# Target mean nearest-neighbour distance for CaO (rock salt): a search over the pressure

To find the pressure for which the mean nearest-neighbour distance of CaO (rock salt) is 2.352 Å (within 0.003 Å), I ran a series of r2SCAN calculations in the unnamed plane-wave code. Only 0, 4, 8 and 12 GPa can be used as settings.

The first run, at 0 GPa, gives 2.397 Å. I found the value to be too high. As pressure usually brings the atoms closer together, the next setting to try was 4 GPa, and it gave 2.372 Å. A linear estimate from the last two points gives about 7.2 GPa, so I chose the nearest available setting, 8 GPa. This yields 2.350 Å. This run, at 8 GPa with 2.350 Å, satisfies the target, and I stopped the search after three runs.